# Volume per atom of SrTiO3 (Imma) as a function of biaxial strain in the (001) plane

At which biaxial strain in the (001) plane does SrTiO3 (Imma) attain a volume per atom of 12.248 Å³, to within 0.020 Å³? This was determined from MACE-MPA-0 calculations performed with MACE. Calculations are available only at the following settings: -2.4, -1.6, -0.8 and 0 %.

The first setting, -1.6 %, gives a value of 11.983 Å³. It is known that stretching a crystal usually gives it more volume. As the value so far was too low, the search moved to 0 %, where the result was 12.248 Å³. With the target of 12.248 Å³ reproduced within the tolerance, the search is complete.